# Search for a target Debye temperature among crystals that contain lithium

Which of 9 crystals that contain lithium has a Debye temperature of 508 K, within 6 K? To answer this, the Debye temperature is computed with r2SCAN, using GPAW, for one candidate at a time.

The following table gives the known mean atomic mass of every candidate.

| candidate | structure | mean atomic mass (u) |
|---|---|---|
| LiMgAl | half-Heusler | 19.4 |
| LiSb | P4/mmm | 64.4 |
| Li2CuPb | F-43m | 71.2 |
| LiPb | P4/mmm | 107.1 |
| Ca2LiGa | Heusler | 39.2 |
| LiCdBi | half-Heusler | 109.4 |
| Li2S | Pnma | 15.3 |
| Li2Mg2BiAs | P-4m2 | 57.7 |
| LiAg7 | Fm-3m | 95.3 |

For crystals that contain lithium, earlier results show a general trend: where the mean atomic mass is higher, the Debye temperature is mostly lower. This trend guides the choice. The first candidate is Ca2LiGa, whose Debye temperature comes out as 341 K. Since the result is below the target, a crystal with a lower mean atomic mass is chosen next. This is Li2S, whose mean atomic mass is 15.3 u, and its result is 505 K. That result is within the tolerance, so this is the crystal that was sought.